Question: at which biaxial strain in the (110) plane does the minimum optical phonon frequency of ReO3 (ReO3 type) reach 362 cm⁻¹, within 2 cm⁻¹? Calculations with PBEsol in VASP 6.6.1 answer it. Runs are available only at 0, +0.5, +1 and +1.5 %.

Run 1 at +1.5 % gives 332 cm⁻¹.
The first run sat at an extreme setting and came out too low. That leaves settings on one side only. +0.5 % is next. It gives 354 cm⁻¹.
By a straight line through the last two results, the target lies near +0.14 %. So the next run is at 0 %. It gives 363 cm⁻¹.
This is within the tolerance. The search ends.